Among 15 crystals that contain nitrogen, one with a minimum direct gap of 3.742 eV, within 0.100 eV, is sought. The minimum direct gap is calculated for one candidate at a time at the SCAN level with GPAW. Structural relaxation was performed separately, using PBE, before the properties were computed. The candidates are listed below together with their known mean atomic masses.

```
candidate        mean atomic mass (u)
YInN2 (R-3m)                     57.9
GaInN2 (R-3m)                    53.1
ScN (rock salt)                  29.5
YIn2N3 (Immm)                    60.1
AlIn3N4 (C2/m)                   53.4
YSc2N3 (Immm)                    36.8
Al5GaN6 (P31m)                   24.1
AlGaInN3 (Cm)                    42.3
InAlN2 (R-3m)                    42.5
AlN (P6_3/mmc)                   20.5
Sc2AlN3 (P-3m1)                  26.5
ScInN2 (R-3m)                    46.9
ZnGeN2 (R-3m)                    41.5
MgGeN2 (P3m1)                    31.2
AlN (wurtzite)                   20.5
```

The choice of candidates is guided by earlier results for crystals that contain nitrogen, in which those with a higher mean atomic mass mostly show a smaller minimum direct gap. The search begins with YInN2, for which a minimum direct gap of 2.131 eV is calculated. A lower mean atomic mass is sought next because the value is too low, and ZnGeN2, with a mean atomic mass of 41.5 u, gives 1.266 eV. The result for ZnGeN2 moves away from the target, contrary to the rule of thumb, indicating that mean atomic mass alone does not determine the outcome. The search is continued. A lower mean atomic mass is sought next because the value is too low, and AlN (P6_3/mmc), with a mean atomic mass of 20.5 u, gives 3.796 eV. This crystal is therefore the one sought, and the search was ended after three runs.